Searching crystals of three elements for a target band gap

Candidates from a set of 13 crystals of three elements are calculated one at a time with rSCAN in GPAW, until one shows a band gap of 1.698 eV within 0.100 eV. Earlier calculations provide the formation energy for every candidate, as the following table shows.

| candidate | structure | formation energy (eV/atom) |
|---|---|---|
| SrPtAs | P6_3/mmc | -1.126 |
| Hg2SeS | P-4m2 | -0.279 |
| LaGaO3 | cubic perovskite | -2.920 |
| AlInP2 | P3m1 | -0.546 |
| TiSnF6 | Fm-3m | -3.160 |
| Al4AsP3 | I-42m | -0.740 |
| YAlN2 | P4/mmm | -1.209 |
| Ga4As3P | Amm2 | -0.469 |
| LiMg2Ge | F-43m | -0.111 |
| HfSnO4 | Cmmm | -2.839 |
| ZnHgS2 | P3m1 | -0.595 |
| Cu3SbS4 | I-43m | 0.231 |
| RbKTe | half-Heusler | -1.168 |

We rely on earlier results for crystals of three elements, in which a higher formation energy mostly accompanies a smaller band gap, to select among the candidates.

The search begins with RbKTe, which yields 2.336 eV. Since the result is too high, the next candidate has a higher formation energy. For ZnHgS2 (-0.595 eV/atom), we obtain 0.866 eV. A linear estimate from the last two points suggests a formation energy near -0.919 eV/atom. The closest remaining candidate is Al4AsP3, at -0.740 eV/atom, giving 1.743 eV. With this result, the search finds the crystal that matches the target of 1.698 eV.